Memo: which of the crystals of space group Pm-3n meets the wanted transverse speed of sound

I want to find which of the 12 crystals of space group Pm-3n reaches a transverse speed of sound of 3.145 km/s, within 0.040 km/s. To answer this I calculate one candidate at a time with PET-OMAD-S in UPET 0.3.1. From earlier calculations I already have the mean nearest-neighbour distance of every candidate. They are listed here.

| candidate | mean nearest-neighbour distance (Å) |
|---|---|
| Nb3Os | 2.634 |
| V3Ge | 2.421 |
| Ta3Au | 2.664 |
| Nb3Au | 2.664 |
| Ta3Sb | 2.697 |
| Nb3Rh | 2.631 |
| W | 2.591 |
| Ti3Sb | 2.652 |
| V3Si | 2.390 |
| W3Si | 2.523 |
| V3Au | 2.474 |
| Zr3Hg | 2.839 |

Earlier results for crystals of space group Pm-3n show that those with a larger mean nearest-neighbour distance mostly have a lower transverse speed of sound. This relation guides the choice among the candidates.

1. For W, the first candidate, I get 2.640 km/s.
2. Below the target, so next comes V3Au, whose mean nearest-neighbour distance is smaller at 2.474 Å. It gives 2.583 km/s.
3. This is against the rule of thumb: V3Au lies further from the target than before. Other factors besides mean nearest-neighbour distance play a part, so I keep searching. Since the result is below the target, I picked a crystal with a smaller mean nearest-neighbour distance: V3Si, at 2.390 Å. It gives 3.788 km/s.
4. A straight line through the last two points gives a target mean nearest-neighbour distance of roughly 2.435 Å. Among those left, V3Ge is closest at 2.421 Å, and its result is 3.129 km/s.

That is within tolerance of the target, so this is the crystal the search was for.